Screening crystals that contain zinc for a chosen value of the longitudinal speed of sound

Among 14 crystals that contain zinc, the aim is to find one with a longitudinal speed of sound of 6.04 km/s, within 0.10 km/s, calculating one candidate at a time with PBEsol in Quantum ESPRESSO 7.5. Listed below is the mean atomic mass of each candidate, which is already known.

| candidate | mean atomic mass (u) |
|---|---|
| ZnCu3O4 (Pm-3m) | 40.0 |
| ZnSiS3 (Cc) | 37.9 |
| MgZnAl4Te8 (F-43m) | 87.0 |
| CaZn3O4 (Pm-3m) | 37.5 |
| Y4MgZnS8 (F-43m) | 50.1 |
| Zn3Au (Cu3Au type) | 98.3 |
| Mg2ZnCdO4 (Pm) | 36.3 |
| Ba2ZnWO6 (Fm-3m) | 62.0 |
| ZnGeN2 (R-3m) | 41.5 |
| Zn6Te3Se2S (P3m1) | 80.4 |
| ZnGeO3 (R-3) | 37.2 |
| LiZnN (half-Heusler) | 28.8 |
| Sc4ZnCdO8 (F-43m) | 34.7 |
| Mg4ZnO5 (I4/mmm) | 24.3 |

For crystals that contain zinc, earlier results indicate that a higher mean atomic mass usually comes with a lower longitudinal speed of sound. The search uses this as a guide.

A first calculation for Ba2ZnWO6 yields 5.44 km/s. Too low a result points to a lower mean atomic mass, and Y4MgZnS8, at 50.1 u, is calculated next, yielding 5.42 km/s. With Y4MgZnS8, the result departs from the target rather than approaching it, so mean atomic mass does not account for everything. The search proceeds. To bring the value up, the next candidate is ZnCu3O4, whose mean atomic mass is lower at 40.0 u. The result is 6.07 km/s. This crystal is therefore the one that was sought.